## Screening crystals that contain rhodium for a prescribed maximum zone-centre phonon frequency without LO shift

This search goes through 15 crystals that contain rhodium to find a maximum zone-centre phonon frequency without LO shift of 424 cm⁻¹ within 9 cm⁻¹. The calculations use HSE06 in the unnamed code, one candidate at a time. The candidates and their known mean atomic masses are listed below.

| candidate | mean atomic mass (u) |
|---|---|
| In2Rh (P4/mmm) | 110.8 |
| Ta6RhIr (Pm-3) | 172.6 |
| Al3Ni2Rh (P-3m1) | 50.2 |
| Al3Rh2 (P-3m1) | 57.4 |
| NbAl5Rh4 (P4/mmm) | 63.9 |
| Al3Rh (P6_3/mmc) | 46.0 |
| NbCo2Rh (P4/mmm) | 78.4 |
| In2Rh (antifluorite) | 110.8 |
| Ta2Al3Rh (P6_3/mmc) | 91.0 |
| Al4CoNi2Rh (Pmmm) | 48.4 |
| Rh7Sn (Fm-3m) | 104.9 |
| Al4Ni3Rh (P4/mmm) | 48.4 |
| NbRh3 (Cu3Au type) | 100.4 |
| PtRh2 (Immm) | 133.6 |
| Zr3Al3Cu2Rh (P-62m) | 65.0 |

Earlier results are available for crystals that contain rhodium. They show that the maximum zone-centre phonon frequency without LO shift mostly falls as the mean atomic mass rises, so a higher mean atomic mass points to a lower maximum zone-centre phonon frequency without LO shift. This guides the selection.

1. Starting with PtRh2, the result is 187 cm⁻¹.
2. Too low a result calls for a lower mean atomic mass. The candidate Al4CoNi2Rh, at 48.4 u, gives 418 cm⁻¹.

This value is within the tolerance. The search ends with this crystal, after two runs.